This page records a search among 11 crystals that contain lead for an electronic permittivity of 5.53 (tolerance 0.05). Calculations were done one by one with r2SCAN in the unnamed code.

The table below gives the minimum direct gap of each candidate, taken from earlier calculations.

```
candidate,minimum direct gap (eV)
PbZrO3 (cubic perovskite),2.88
HfPbO3 (R3m),3.54
BaZr2PbO6 (Pmm2),4.08
PbClF (P4/nmm),3.90
Pb2SO5 (C2/m),3.71
Ba2ZrPbO6 (Fm-3m),2.83
BaPb3O4 (I4mm),2.61
ZrGePb2O6 (Amm2),3.09
WPb2O5 (C2/m),3.59
PbZrO3 (P4mm),3.08
ZrHf2Pb3O9 (Pmm2),3.09
```

For crystals that contain lead, earlier results point to a pattern: a larger minimum direct gap usually comes with a lower electronic permittivity. That is what I went by here.

1. I started with ZrGePb2O6, which gives 5.29.
2. To bring the value up I chose PbZrO3 (cubic perovskite), with a smaller minimum direct gap (2.88 eV). It gives 6.17.
3. Linear estimate: minimum direct gap of about 3.03 eV. Nearest candidate left: PbZrO3 (P4mm) (3.08 eV), result 5.55.

That matches the target of 5.53 within the tolerance, so this crystal is the one, found after three runs.